# Finding the shear strain between [001] and [010] that gives HfTiO4 (P2_1/c) a chosen mean nearest-neighbour distance

We want the shear strain between [001] and [010] at which HfTiO4 (P2_1/c) has a mean nearest-neighbour distance of 1.973 Å. A deviation of up to 0.001 Å is acceptable. The calculations use SevenNet-l3i5+D3(BJ) in SevenNet 0.13.0. Only the settings 0, +2.25, +4.5 and +6.75 % are open to us.

First run: at 0 %, the result is 1.982 Å. The search starts at the edge of the range of settings. That first value is already too high. So every remaining candidate lies on one side. Next comes +2.25 %. The result is 1.980 Å. The direction was correct. The step was too short. At +4.5 %, further along, the value is 1.977 Å. A straight line through the last two runs reaches the target at about +7.5 %. The nearest available setting is +6.75 %. It gives 1.973 Å. This meets the target within the tolerance. The search took four runs.